The task is to find the biaxial strain in the (001) plane at which the density of WSi2 (I4/mmm) reaches 10.19 g/cm³, within 0.02 g/cm³. LDA calculations in SIESTA 5.4.2 provide the answer. The setup permits calculations at -1, -0.5, 0, +0.5 and +1 % and at no other settings.

At -1 %, the first run yields 10.26 g/cm³. The current result is too high, and stretching a crystal usually lowers its density. The search therefore tries 0 % next and obtains 10.09 g/cm³.

From the last two runs, a linear estimate gives about -0.59 %. The closest setting is -0.5 %, and it gives 10.18 g/cm³. That meets the target of 10.19 g/cm³ within the tolerance, and the search stops.

The table below gives the full sequence of runs, in the order in which we made them.

```
strain (%)  density (g/cm³)
-1                    10.26
0                     10.09
-0.5                  10.18
```